# Searching over the pressure for a target maximum zone-centre phonon frequency without LO shift in In2SeS (P3m1)

For In2SeS (P3m1), which pressure gives a maximum zone-centre phonon frequency without LO shift of 300.92 cm⁻¹, to within 1.00 cm⁻¹? Calculations with PBE+D3(BJ), run in the unnamed plane-wave code, will tell us. The runs are restricted to 0, 1.5, 3 and 4.5 GPa, and no other settings can be used.

We start at 1.5 GPa, which gives 282.46 cm⁻¹. This lies below the target, and one point alone does not tell us which way to move. At 4.5 GPa we obtain 300.27 cm⁻¹. This is within the tolerance, so the search stops here.